Searching among crystals that contain niobium for a given longitudinal speed of sound

Worked exercise: from a list of 14 crystals that contain niobium, identify one with a longitudinal speed of sound of 7.022 km/s, give or take 0.100 km/s. The calculations use PET-MAD-S 1.6 in UPET and are done one by one.

Earlier calculations have provided the mean nearest-neighbour distance for every candidate. These are collected in the following table.

\begin{tabular}{lr}
\hline
candidate & mean nearest-neighbour distance (Å) \\
\hline
Sc2TaNbN4 (P-6m2) & 2.2035 \\
NbV2C3 (Immm) & 2.1058 \\
HfNb5N6 (R32) & 2.2103 \\
TiNb2MoN4 (P3m1) & 2.1776 \\
ZrHfNbN3 (Imm2) & 2.2355 \\
TiNbCN (P4/mmm) & 2.1849 \\
HfNbGe4 (F222) & 2.6732 \\
TaNb2CN2 (P3m1) & 2.2273 \\
Nb4AlSiN2 (P-6m2) & 2.3407 \\
TiTaNb2N4 (R3m) & 2.1519 \\
NbW3 (Ama2) & 2.6240 \\
TiNbCN (I-4m2) & 2.1594 \\
Ta3NbP4 (C2) & 2.5292 \\
Zr4NbC3N2 (Imm2) & 2.2830 \\
\hline
\end{tabular}

Earlier results for crystals that contain niobium show that those with a larger mean nearest-neighbour distance mostly have a lower longitudinal speed of sound. We use this to guide the choice.

Starting with TiNb2MoN4, the calculation gives 8.002 km/s. That is too high, so we turn to a crystal with a larger mean nearest-neighbour distance: Nb4AlSiN2, whose mean nearest-neighbour distance is 2.3407 Å. It gives 6.981 km/s. This is the crystal we were looking for, so the search ends here.